The aim is to find the biaxial strain in the (0001) plane at which the strain normal to the plane of Ga3In2As5 (R3m) reaches -1.0 %, within 0.1 %. This is determined by calculations with PBE in VASP 6.6.1. Calculations are available only at the following settings: -2, -1, +1 and +2 %.

At +1 %, the starting point, the calculation returns -0.5 %. With the value too high, the relation that a crystal that is stretched in a plane usually gets thinner across it determines the side on which to continue. The run at +2 % returns -0.9 %. As this lies within the tolerance, the search terminates here.